We look for the biaxial strain in the (0001) plane at which GaInO3 (R-3) has a mean nearest-neighbour distance of 1.979 Å. A result within 0.002 Å of this counts as a match. All runs use SevenNet-l3i5+D3(BJ) in SevenNet. To answer this, we work with a short list of settings: -2, -1, 0, +1 and +2 %. No other settings can be used for the runs.

The first run, at 0 %, gives 1.998 Å.

Let us use what we know from physics. The current value is too high, and stretching a crystal usually moves its atoms apart. That points us toward -1 %, and the calculation gives 1.988 Å.

If we draw a straight line through the last two results, it meets the target at roughly -1.9 %. We take the closest available setting, -2 %, and get 1.979 Å.

We have reached 1.979 Å within the tolerance, and the search ends here.